Calculations with PBEsol+D3 in SIESTA are used to determine the biaxial strain in the (001) plane at which Rb4KNaAu2O2 (P4/mmm) reaches a volume per atom of 27.5 Å³, allowing a deviation of 0.1 Å³. Calculations are available only at -4.5, -3, -1.5 and 0 %, so the answer can be given only in terms of these settings.

At 0 %, the initial run produces 28.2 Å³. The present value is too high. Given that stretching a crystal usually gives it more volume, the appropriate step is towards -3 %, and the run at that setting returned 26.9 Å³. Drawing a straight line through the two most recent runs places the target at roughly -1.6 %, so the next run is made at the nearest available setting, -1.5 %, and gives 27.5 Å³. The result is thus within the tolerance, which concludes the search after three runs.